Screening crystals of two elements by shear modulus

The search covers 11 crystals of two elements. The goal is a shear modulus within 3.00 GPa of 45.13 GPa, computed with SevenNet-0 in SevenNet 0.13.0 for one candidate after another.

Known mean nearest-neighbour distances from earlier calculations, one per candidate:

```
candidate,mean nearest-neighbour distance (Å)
AlAg (R-3m),2.7702
Ge3C5 (P-43m),1.7564
MgAg (CsCl type),2.8924
RhSb3 (Im-3),2.6457
MnCu5 (P2/m),2.5608
HfSe2 (P2_1/c),2.6829
ReMo3 (Pm-3n),2.5850
FeNi2 (I4/mmm),2.4428
V4N (Pm-3m),2.1015
GeSn (zinc blende),2.6910
Al7Pt3 (Im-3m),2.5653
```

Earlier results for crystals of two elements show that those with a larger mean nearest-neighbour distance mostly have a lower shear modulus. This guides the choice.

The first candidate is MnCu5, with a shear modulus of 35.51 GPa.

This is too low, so the next candidate has a smaller mean nearest-neighbour distance: FeNi2, at 2.4428 Å. It gives 44.58 GPa.

With this result, the crystal fits the target of 45.13 GPa, and no further candidates are needed. The search took two runs.